Which of 11 crystals of space group I-4m2 that contain oxygen has an effective hole mass of 2.4 mₑ, within 0.1 mₑ? We answer this by calculating candidates one by one with r2SCAN in VASP 6.6.1.

We begin from the minimum direct gap of each candidate, known from earlier calculations and shown in the table below.

| candidate | minimum direct gap (eV) |
|---|---|
| YNbSiGeO8 | 3.5 |
| Hf2SiGeO8 | 5.6 |
| ScNbSi2O8 | 3.5 |
| MgZn4O5 | 1.5 |
| LiLaTa2O7 | 3.0 |
| ZrHf2SiO8 | 4.8 |
| ZrGeO4 | 4.0 |
| ScNbO4 | 2.8 |
| LiLaV2O7 | 0.8 |
| LiLaNb2O7 | 2.3 |
| KScAg4O4 | 1.5 |

In earlier results for crystals of space group I-4m2 that contain oxygen, the minimum direct gap and the effective hole mass mostly rise together, those with a larger minimum direct gap having a larger effective hole mass. We follow this trend in choosing.

A first calculation for YNbSiGeO8 yields an effective hole mass of 3.1 mₑ. The value lies above the target, so the next candidate should have a smaller minimum direct gap. We choose ScNbO4 (2.8 eV) and obtain 2.4 mₑ. This crystal is the one we were looking for, found after two runs.